Mean nearest-neighbour distance among crystals that contain hafnium

Problem: which of 11 crystals that contain hafnium has a mean nearest-neighbour distance of 2.57 Å, to within 0.03 Å? We calculate the mean nearest-neighbour distance with MACE-MPA-0 in MACE, one candidate at a time.

The following table gives the known mean atomic mass of each candidate.

\begin{tabular}{lr}
\hline
candidate & mean atomic mass (u) \\
\hline
KHf2BiO6 (P4/mmm) & 70 \\
Hf3Nb2Al3 (P6\_3/mcm) & 100 \\
HfTaGaCo3 (P-6m2) & 101 \\
Hf3Ti3Al2Ni (Amm2) & 88 \\
HfCo2 (cubic Laves) & 99 \\
ZrHf3PC3 (Pmmm) & 87 \\
Mg2ZrHf2TiO10 (Cm) & 44 \\
BaCaHf2O6 (Imm2) & 63 \\
HfTi3N4 (P4/mmm) & 47 \\
HfAl2O5 (Cmcm) & 39 \\
Zr2Hf2GeO10 (R-3m) & 51 \\
\hline
\end{tabular}

In earlier work on crystals that contain hafnium, crystals with a higher mean atomic mass mostly had a larger mean nearest-neighbour distance. We rely on this trend, within crystals that contain hafnium, to pick the next candidate.

1. For HfAl2O5, the first crystal we calculate, the mean nearest-neighbour distance is 1.89 Å.
2. As the value falls short of the target, the next candidate is chosen with a higher mean atomic mass. This is HfCo2 (99 u), which yields 2.57 Å.

The search ends here, since this is the crystal we wanted.